For OsO2 (rutile), the biaxial strain in the (110) plane is sought that brings the density to 11.97 g/cm³, within 0.04 g/cm³, using PBEsol calculations in the unnamed code. No setting other than -4.5, -3, -1.5 and 0 % can be run.

The search starts at -3 %, which gives 12.23 g/cm³. The value so far is too high. Since stretching a crystal usually lowers its density, the next run uses -1.5 %, which gives 11.96 g/cm³. This is within the tolerance, so the search ends. By interpolation, the setting for exactly 11.97 g/cm³ is about -1.56 %.